# Identification of a crystal with a given density among crystals of space group P-4m2 that contain tungsten

The question addressed was which of 10 crystals of space group P-4m2 that contain tungsten attains a density of 17.6 g/cm³, within 0.5 g/cm³. The density was calculated successively for single candidates, using PBEsol with VASP.

The following table lists the candidates together with their known mean atomic mass.

| candidate | mean atomic mass (u) |
|---|---|
| Nb2WMoO10 | 44.69 |
| WSiC2 | 58.99 |
| Co3Ni3PtW | 91.47 |
| W7Mo | 172.85 |
| WSnS4 | 71.80 |
| KCuWN2 | 62.90 |
| Co4Ni3W | 74.46 |
| NbW7 | 172.47 |
| W2SiGeO8 | 49.70 |
| TiAl3Co3W | 61.18 |

The selection is guided by earlier results for crystals of space group P-4m2 that contain tungsten, in which a higher mean atomic mass mostly went with a higher density.

The search was started with KCuWN2. Its density was found to be 6.3 g/cm³. The value falls short of the target. Accordingly, NbW7, whose mean atomic mass is higher at 172.47 u, was calculated next and yielded 17.7 g/cm³. The target of 17.6 g/cm³ is thus met within the tolerance, and the search is concluded after two runs.